At which biaxial strain in its plane does the maximum zone-centre phonon frequency without LO shift of Tl2ICl (single layer) reach 138.2 cm⁻¹, within 1.0 cm⁻¹? Calculations with PBE in GPAW answer this. Calculations can be done at 0, +1.5, +3 and +6 % and at no other setting.

The search begins at +6 %, with a result of 157.7 cm⁻¹. A value that is too high at the outermost setting leaves a single direction open. The search therefore continues with +3 % and obtains 148.4 cm⁻¹.

A straight line through the last two runs reaches the target at about -0.3 %. The nearest setting available is 0 %, which gives 138.5 cm⁻¹. This is within the tolerance, and the search ends.